Search over strain along [100] under uniaxial stress for a target transverse strain of AgW2 (Fmmm)

The aim was to find the strain along [100] under uniaxial stress at which the transverse strain of AgW2 (Fmmm) reached 0.7 %, within 0.1 %. Each run was a PET-OMAD-S calculation in UPET 0.3.1. No runs were possible at settings other than -1.5, -0.75, +0.75 and +1.5 %.

The first calculation was done at +1.5 % and gave -0.6 %. The last value was too low. The next setting, -0.75 %, was taken from the side indicated by the fact that a crystal that is stretched in one direction usually shrinks across it, and the run gave 0.3 %. The straight line through the two latest points met the target at about -1.75 %. At -1.5 %, the nearest available setting, the result was 0.6 %. This met the target within the tolerance. In all, three runs were made.